**Looking through crystals that contain nitrogen for a suitable band gap**

Using CP2K 2026.2 with optB88-vdW, the band gap is calculated for one candidate at a time, to find which of 14 crystals that contain nitrogen has a value of 4.44 eV, within 0.10 eV. A separate method, PBE, was used to relax the crystal structures before these calculations were made.

The table below lists the known mean atomic mass for each of the candidates.

```
candidate     structure  mean atomic mass (u)
ScAl4BN6           P3m1                 20.64
ScGaBN3            P3m1                 27.92
Sc4AlInN6          Pmmn                 33.81
Ti12Al3InN4       Im-3m                 41.31
Ti3InN            Pm-3m                 54.49
Al2Ga2PN3          Fmm2                 33.30
Ti3AlN            Pm-3m                 36.92
MgZnSi2N4            Pc                 25.24
Ti4SN4O              Cm                 29.56
Zr3Hf3N8           Imm2                 65.80
Si3N4            P6_3/m                 20.04
ScAlGaN3           Imm2                 30.61
Sc2Al2GaInN6         C2                 34.37
B5As2P2N            R3m                 27.98
```

Among crystals that contain nitrogen, the band gap has mostly been found to decrease as the mean atomic mass becomes higher in earlier results, so this helped decide which candidate to try next.

1. Starting with Ti3AlN, the band gap comes out as 0.00 eV.
2. Since the result is below the target, a crystal with a lower mean atomic mass is chosen next. This is ScAl4BN6, whose mean atomic mass is 20.64 u, and it gives 2.63 eV.
3. The value is too low. The next choice is therefore Si3N4, which has a lower mean atomic mass of 20.04 u, and its result is 4.40 eV.

The result is within the tolerance, which means this crystal is the answer, found after three runs.